### Finding the share of Ge replaced by Sn that gives Ge (diamond) a chosen volume per atom

At which share of Ge replaced by Sn does the volume per atom of Ge (diamond) reach 33.1 Å³, within 0.6 Å³? We answer this with PBE calculations in the unnamed code. The calculations cover only the settings 0, 37.5, 50, 75 and 100 %.

The search opens with a run at 50 %. It yields 30.0 Å³. The result lies below the target. Since a single run does not show the direction, we try 75 % next and obtain 33.4 Å³. The value falls within the tolerance, which concludes the search. Interpolation places the setting for exactly 33.1 Å³ at about 72.8 %.